Out of 11 crystals of three elements, I want one whose minimum direct gap comes to 2.42 eV within 0.08 eV. The calculations use MS2 in GPAW, and I do them for one candidate at a time. I collected the volume per atom of the candidates from earlier calculations in the following table.

\begin{tabular}{lr}
\hline
candidate & volume per atom (Å³) \\
\hline
HfSnO4 (P-4m2) & 11.202 \\
Al2GaAs3 (P3m1) & 22.965 \\
PbTiO3 (cubic perovskite) & 12.170 \\
In3BP4 (P-43m) & 21.340 \\
NaLi2Sb (Heusler) & 19.408 \\
BaCd2As2 (P-3m1) & 27.146 \\
SrSnO3 (cubic perovskite) & 13.391 \\
Mg3Te2Se (P3m1) & 31.115 \\
ScAuSi (half-Heusler) & 19.405 \\
NaBeSb (P6\_3/mmc) & 22.831 \\
Cd2TeSe (R3m) & 31.277 \\
\hline
\end{tabular}

Earlier results for crystals of three elements show that those with a larger volume per atom mostly have a smaller minimum direct gap. This relation guides the choice among the candidates. For In3BP4, the first candidate, I get 1.14 eV. Below the target, so next comes HfSnO4, whose volume per atom is smaller at 11.202 Å³. It gives 2.43 eV. HfSnO4 reaches 2.43 eV, close enough to 2.42 eV, and ends the search.